### Target density of CuIr (WC type): scan over biaxial strain in the (0001) plane

We searched for the biaxial strain in the (0001) plane that brought the density of CuIr (WC type) to 16.008 g/cm³, within 0.020 g/cm³, using PBEsol calculations in VASP. Calculations were possible only at 0, +0.75, +1.5 and +2.25 %, so the search was restricted to these settings.

The first run, at 0 %, gave 16.285 g/cm³. Because stretching a crystal usually lowers its density, a value that was too high pointed towards +1.5 %. The run at +1.5 % gave 15.996 g/cm³. With this result inside the tolerance, the search was complete after two runs. Interpolation between the runs placed the exact value of 16.008 g/cm³ at about +1.438 %.